For PbO (P4/nmm), the biaxial strain in the (110) plane is to be found at which the volume per atom equals 18.87 Å³ to within 0.08 Å³. The question is answered by calculations with LDA, using SIESTA. No settings other than -1.5, 0, +1.5 and +3 % were considered in the calculations.

At 0 %, the first run yields 19.41 Å³.

The next run used -1.5 %, which gave 18.91 Å³. This setting was chosen on the side indicated by physics, since stretching a crystal usually gives it more volume and the preceding value was too high.

The deviation from the target is within the tolerance. The search was therefore closed.